The search covers 12 crystals of two elements for a mean nearest-neighbour distance of 2.279 Å ± 0.030 Å. Each candidate is calculated separately with r2SCAN in GPAW 26.7.0.

Mean atomic mass is already known for each candidate:

| candidate | mean atomic mass (u) |
|---|---|
| Co5Pd (P-3m1) | 66.85 |
| TiSi (P4/nmm) | 37.98 |
| ScBe5 (P6/mmm) | 15.00 |
| NbC (Pm-3m) | 52.46 |
| CuAg (CsCl type) | 85.71 |
| PdO (wurtzite) | 61.21 |
| GaSe (I4/mcm) | 74.35 |
| AlCu3 (Fm-3m) | 54.41 |
| Ge3P4 (P6_3/m) | 48.83 |
| CsBi2 (cubic Laves) | 183.62 |
| SrS (rock salt) | 59.84 |
| PbSe2 (rutile) | 121.71 |

Earlier results for crystals of two elements mostly pair a higher mean atomic mass with a larger mean nearest-neighbour distance. The next candidate is chosen on that basis.

The first candidate is PbSe2, with a mean nearest-neighbour distance of 2.785 Å. The result is above target. Next is GaSe, with a lower mean atomic mass of 74.35 u, giving 2.606 Å. TiSi follows, chosen for its lower mean atomic mass of 37.98 u. Result: 2.695 Å. The result for TiSi moved away from the target, against the rule of thumb. Mean atomic mass is not the only factor. To bring the value down, ScBe5 (mean atomic mass 15.00 u, so lower) is tried: 2.266 Å. The result lies within the tolerance, so the search stops at this crystal.